Finding the biaxial strain in the (001) plane that gives TiSiGe (F222) the right in-plane stress

The aim here is to find the biaxial strain in the (001) plane at which the in-plane stress of TiSiGe (F222) reaches -2.79 GPa, within 0.30 GPa. Calculations with MACE-MPA-0 in MACE provide the answer. Runs are available at -1, -0.5, +0.5 and +1 % and at no other settings.

To begin with, a run at -0.5 % gives -1.45 GPa.

It is known that more stretching needs more tensile stress. Since the value found so far is too high, the search shifts accordingly to -1 %, where the result is -2.93 GPa. The result sits close enough to the target to count as a hit, and the search finishes after two runs.